For TiB2 (P6/mmm), we want the uniaxial strain along x at which its pressure equals -5.2 GPa within 0.5 GPa. Runs with PBEsol in the unnamed plane-wave code settle this. Calculations were possible only at -3, -2.5, -2, -1.5, -1, -0.5, +0.5, +1, +1.5, +2, +2.5 and +3 %.

We start at +2.5 %, which gives -6.6 GPa. The value so far is too low. Since stretching a crystal lowers the pressure in it, the next setting should lie on the side that corrects this, so we try +1.5 %, which gives -4.1 GPa. The straight line through the last two points meets the target at roughly +1.94 %. At +2 %, the closest available setting, the result is -5.4 GPa. That is close enough to the target of -5.2 GPa, and the search stops after three runs.

The table below lists all the runs described above, in the order in which they were made.

```
strain (%)	pressure (GPa)
2.5	-6.6
1.5	-4.1
2	-5.4
```